Looking for the pressure that gives Zn3Cd2Te4Se (R3m) a mean nearest-neighbour distance of 2.6406 Å (within 0.0020 Å). Using Stillinger-Weber in LAMMPS. We can compute at 0, 0.5, 1, 1.5 and 2 GPa and at no other settings.

At 0.5 GPa the value is 2.6313 Å. 0 GPa is next, because pressure usually brings the atoms closer together and the value so far is too low. It gives 2.6399 Å. The result is within the tolerance. The search is finished after two runs.